Using Quantum ESPRESSO 7.5 and PBEsol, the formation energy of 10 crystals of space group P4/mmm is calculated one candidate at a time until a value of −2.5235 eV/atom within 0.1000 eV/atom is found. Listed below is the mean nearest-neighbour distance of every candidate, as known from earlier calculations.

| candidate | mean nearest-neighbour distance (Å) |
|---|---|
| Ca6SbPN2 | 2.551 |
| La6ZnAlC2 | 2.773 |
| SrTiAl2O6 | 1.961 |
| BaSrMo2O6 | 2.146 |
| LaYAl2O6 | 2.015 |
| La2VAlO6 | 2.050 |
| SnPbSeO2 | 2.351 |
| AgRu | 2.621 |
| Hg2Pt | 2.776 |
| ZnPt | 2.649 |

Among crystals of space group P4/mmm, a larger mean nearest-neighbour distance has mostly gone with a higher formation energy in earlier results. The choice of candidate is guided by this. Calculation of the first candidate, Ca6SbPN2, yields −1.1493 eV/atom. A smaller mean nearest-neighbour distance is sought because the last value is too high. The candidate BaSrMo2O6 (2.146 Å) is taken and gives −2.5260 eV/atom. The crystal sought is thereby found, and no further candidates are examined.